# The electron affinity of LiAlO2 (P4_12_12) as a function of thickness of a film with (001) faces

For LiAlO2 (P4_12_12), we need the thickness of a film with (001) faces at which its electron affinity comes to 2.79 eV within 0.01 eV. We find it with LDA runs in VASP 6.6.1. Before these calculations, the crystal structures were relaxed with PBEsol. Runs can only be done at 4.7, 7.8, 11 and 14.1 Å.

The first run, at 7.8 Å, gives 2.88 eV.

That is too high, and one run does not show which way to go, so a second run follows at 4.7 Å. It gives 2.92 eV.

The last step did not help, so the other side is tried at 11 Å, giving 2.82 eV.

The direction was right, so we push on to 14.1 Å, which gives 2.78 eV.

Since this falls within the tolerance, no further run is needed.